Goal: a bulk modulus of 51 GPa, within 6 GPa. Candidates: 8 crystals with the wurtzite structure. Method: PET-MAD-S 1.6+D3(BJ) in UPET 0.3.1, one candidate per run.

Earlier calculations give the formation energy of each candidate:

| candidate | formation energy (eV/atom) |
|---|---|
| GaN | -0.73 |
| AlN | -1.69 |
| AlAs | -0.59 |
| GaP | -0.51 |
| AlSb | -0.22 |
| GaSb | -0.20 |
| GaAs | -0.43 |
| InAs | -0.36 |

Earlier results for crystals with the wurtzite structure show that a higher formation energy mostly goes with a lower bulk modulus. This guides the choice.

1. For AlN, the first candidate, the bulk modulus is 199 GPa.
2. Since the result is too high, we choose a crystal with a higher formation energy. This is AlAs, at -0.59 eV/atom. Its result is 71 GPa.
3. A straight line through the last two results puts the target at a formation energy of about -0.42 eV/atom. Of the remaining candidates, GaAs comes nearest (-0.43 eV/atom). It gives 66 GPa.
4. Above the target. Next candidate: AlSb, with a higher formation energy of -0.22 eV/atom. Result: 53 GPa.

This meets the target. AlSb gives 53 GPa. The search took four runs.